To find which of 8 crystals of space group P6_3/mmc reaches a width of the top valence band of 1.9 eV within 0.1 eV, candidates are calculated in turn with PBE+D3(BJ) in the unnamed code. For each candidate, the shortest interatomic distance has been computed before. The following table lists these values.

| candidate | shortest distance (Å) |
|---|---|
| MoTe2 | 2.72 |
| GaS | 2.34 |
| GaSe | 2.44 |
| BN | 1.45 |
| InSe | 2.66 |
| WS2 | 2.41 |
| WSe2 | 2.53 |
| MoS2 | 2.40 |

The search is guided by a trend seen in earlier results for crystals of space group P6_3/mmc, where a larger shortest interatomic distance mostly comes with a smaller width of the top valence band.

1. We begin with MoTe2, for which the calculation gives 1.0 eV.
2. The result lies below the target, so the next choice is GaS, with a smaller shortest interatomic distance of 2.34 Å. This gives 2.0 eV.

The result falls within the tolerance, so this crystal is the one sought, found after two runs.